At which biaxial strain in the (0001) plane does the density of MoN (P6_3/mmc) come to 8.684 g/cm³, within 0.030 g/cm³? Runs with revPBE in SIESTA were made to find out. No runs were possible between or beyond the listed settings, which were -2, -1, 0, +1 and +2 %.

The run at 0 % came first and gave 8.953 g/cm³.
The result up to this point was too high, and stretching a crystal usually lowers its density. The search therefore went on with +1 %, which gave 8.820 g/cm³.
From the last two runs, a linear estimate pointed to about +2.0 %. At +2 %, the nearest setting available, the result was 8.693 g/cm³.
This was close enough to 8.684 g/cm³, and the search was closed after three runs.